For Ba2ZrTiO6 (P4/mmm) we ask which strain along [001] under uniaxial stress gives a minimum direct gap of 2.632 eV within 0.010 eV. The answer comes from a series of r2SCAN+rVV10 calculations carried out in VASP 6.6.1. Before these calculations, the structures had been relaxed with LDA, which is not the method used for the values here. Our choice is restricted to 0, +1.5, +3 and +4.5 %, because these are the only settings at which a run can be done.

The first run, at 0 %, gives 2.431 eV. The first run used a setting at one end of the range, and its value came out too low. That leaves only settings on one side, so the next run uses +1.5 %, which gives 2.459 eV. That step helped but did not reach the target, so we continue to +3 % and get 2.627 eV. At +3 % we get 2.627 eV, which meets the target of 2.632 eV. The search took three runs.

The table below lists every run described above, in the order in which it was made.

| strain (%) | minimum direct gap (eV) |
|---|---|
| 0 | 2.431 |
| 1.5 | 2.459 |
| 3 | 2.627 |